Task: find the strain along [001] under uniaxial stress at which Sb2AsPO10 (C2) has a uniaxial stress of 1.566 GPa (tolerance 0.300 GPa). Calculations are run with PBE in VASP 6.6.1. No settings other than -1.5, -0.75, +0.75 and +1.5 % can be run.

The search begins at −0.75 %, which gives −1.673 GPa. The value so far is too low. Since more stretching needs more tensile stress, the next setting was taken on the side this indicates: +1.5 %, which gave 3.224 GPa. The linear estimate is about +0.74 %. Nearest setting: +0.75 %. Result: 1.624 GPa. The value is within the tolerance, and the search was stopped here, after three runs.

The runs are summarised in the following table, in order of execution.

```json
[
  {"strain (%)": -0.75, "uniaxial stress (GPa)": -1.673},
  {"strain (%)": 1.5, "uniaxial stress (GPa)": 3.224},
  {"strain (%)": 0.75, "uniaxial stress (GPa)": 1.624}
]
```